My goal was to find, among 9 crystals that contain magnesium, one whose band gap comes to 2.601 eV within 0.100 eV. I ran HSE06 calculations in VASP 6.6.1 for one candidate at a time. The atomic positions and cells were taken from a prior r2SCAN relaxation. The table below gives the mean atomic mass of each candidate, known before the search.

| candidate | mean atomic mass (u) |
|---|---|
| Mg6Se5S (P-62m) | 48 |
| Mg3ZnW4N8 (C2/m) | 62 |
| MgZn3Te2Se2 (P3m1) | 79 |
| MgZnCd2S4 (R3m) | 55 |
| MgZnCdO3 (P2_1/m) | 42 |
| MgAl2O4 (spinel) | 20 |
| Mg2Ge2As3P (C2) | 56 |
| MgZnCd2Se4 (R3m) | 79 |
| MgS (P6_3mc) | 28 |

I chose with one rule in mind: for crystals that contain magnesium, earlier results show the mean atomic mass and the band gap mostly move in opposite directions, so a higher mean atomic mass points to a smaller band gap.

The first crystal I calculated was Mg2Ge2As3P, which gave 1.790 eV. Too low. Next I took Mg6Se5S, whose mean atomic mass is lower (48 u), and got 3.474 eV. Joining the last two results with a straight line, I expected the target at a mean atomic mass of roughly 52 u. So I took MgZnCd2S4 (55 u) and got 2.679 eV. That makes this the crystal I was after, matching 2.601 eV closely enough.